A series of PET-OMAD-S calculations with UPET 0.3.1 was used to identify the biaxial strain in the (001) plane at which the mean nearest-neighbour distance of CdSe (zinc blende) comes to 2.6321 Å, within 0.0005 Å. Calculations are available only at the following settings: -1, -0.5, 0, +0.5 and +1 %.

The first run, at 0 %, gives 2.6343 Å. Because stretching a crystal usually moves its atoms apart, a value that is too high indicates on which side the target lies. The next run was therefore made at -1 % and yielded 2.6296 Å. Drawing a straight line through the two most recent runs gives an estimate of about -0.47 %. The nearest setting available is -0.5 %, which yields 2.6320 Å. The result is within the tolerance, so no further runs were required.